For Sr2TiMnO6 (P4/mmm), the biaxial strain in the (001) plane is varied until the in-plane stress is -4.23 GPa within 0.40 GPa. Each run is a SevenNet-l3i5 calculation in SevenNet. Calculations are available at -1.6, -0.8, +0.8 and +1.6 % and at no other settings.

Starting at -0.8 %: -2.03 GPa. More stretching needs more tensile stress. With the current value too high, that points to -1.6 %, which gives -4.14 GPa. Close enough to -4.23 GPa, and the search stops here.